# Value of biaxial strain in the (110) plane giving a required density for SiO2 (I-42d)

For SiO2 (I-42d), the biaxial strain in the (110) plane is varied until the density is 2.124 g/cm³ within 0.009 g/cm³. All runs use PBEsol in the unnamed code. No settings other than 0, +1.5, +3 and +4.5 % are available for runs.

A first run at 0 % yields 2.190 g/cm³. So far the result is too high, and because stretching a crystal usually lowers its density, the search moves to +3 %: 2.072 g/cm³. The last two runs, joined by a straight line, put the target at about +1.7 %. The run at +1.5 %, nearest available, gives 2.130 g/cm³. This is within the tolerance. The search is complete after three runs.